The task here is to pick out, from 8 crystals of space group P4/nmm that contain tungsten, one with a volume per atom of 14.4 Å³ to within 0.1 Å³. The volume per atom is calculated one crystal after another, using PBE in SIESTA. The mean atomic mass is already known for each candidate:

| candidate | mean atomic mass (u) |
|---|---|
| VWN | 82.93 |
| CuW | 123.69 |
| WO3 | 57.96 |
| WSe3 | 105.19 |
| WMo | 139.90 |
| WSiGe | 94.85 |
| NiWGe | 105.05 |
| WMoO6 | 46.97 |

For crystals of space group P4/nmm that contain tungsten, previous results show the volume per atom is mostly larger where the mean atomic mass is higher. We use this to pick the next candidate.

First candidate: WMo. Its volume per atom comes out at 16.0 Å³. Too high. Going to a lower mean atomic mass, I picked CuW (123.69 u), which gives 14.4 Å³. That matches the target of 14.4 Å³, and the search is done after two runs.